Picking one of the crystals that contain molybdenum by its mean nearest-neighbour distance

We look for a mean nearest-neighbour distance of 2.0599 Å, within 0.0300 Å, among 10 crystals that contain molybdenum. Each candidate is calculated in turn with PBE in Quantum ESPRESSO 7.5.

We already have the mean atomic mass for all candidates, as listed here.

| candidate | structure | mean atomic mass (u) |
|---|---|---|
| Li2HfMoO6 | C2 | 38 |
| V3Co4MoSi4 | P-43m | 50 |
| TiTaMo2 | Heusler | 105 |
| NbMoCN | P3m1 | 54 |
| Zr2HfMoC4 | Cm | 63 |
| WMo2N3 | C2/m | 70 |
| AgMo3 | Cu3Au type | 99 |
| TiNb2MoN4 | P-6m2 | 48 |
| Cr2FeCoMo2B4 | P2/m | 45 |
| CoMo2S4 | C2/m | 54 |

Among crystals that contain molybdenum, a higher mean atomic mass has mostly gone with a larger mean nearest-neighbour distance in earlier results. The search uses this to pick candidates.

The first candidate is CoMo2S4, with a mean nearest-neighbour distance of 2.3320 Å. Above the target. Next is Li2HfMoO6, with a mean atomic mass of 38 u, which is lower. The calculation gives 1.9675 Å. A linear estimate through the last two points gives a mean atomic mass of about 42 u. The remaining crystal closest to that is Cr2FeCoMo2B4, at 45 u. It comes out at 2.0773 Å. The result is within the tolerance. This is the crystal we were searching for.